The density of crystals that contain nitrogen: looking for a match

The task is to find, among 11 crystals that contain nitrogen, one whose density equals 5.592 g/cm³ to within 0.200 g/cm³. Candidates are calculated one after another with PBE, using VASP.

For each candidate, the mean atomic mass is available in advance, as shown here.

| candidate | structure | mean atomic mass (u) |
|---|---|---|
| YAl2In3N6 | Cm | 47.61 |
| GaSb3N4 | P-43m | 61.38 |
| B2PN | Cm | 16.65 |
| Lu2ScInN4 | R3m | 70.72 |
| BaCSNCl | P2_1/m | 46.17 |
| Ga3InN4 | R3m | 47.50 |
| TaNb2CN2 | Imm2 | 67.80 |
| Ti2N2O | Cc | 27.95 |
| CrN | I4/mmm | 33.00 |
| TiCrN | Cmmm | 37.96 |
| Li2SnN2 | P-3m1 | 32.12 |

Previous results for crystals that contain nitrogen reveal that the mean atomic mass and the density tend to rise together, those with a higher mean atomic mass mostly having a higher density. This helps to narrow the search.

The search starts with Ti2N2O, which gives 4.359 g/cm³.

The result falls short of the target, and the search turns to a higher mean atomic mass. The choice is TiCrN, at 37.96 u, which yields 5.715 g/cm³.

This crystal fulfils the requirement, and no further candidates need to be examined.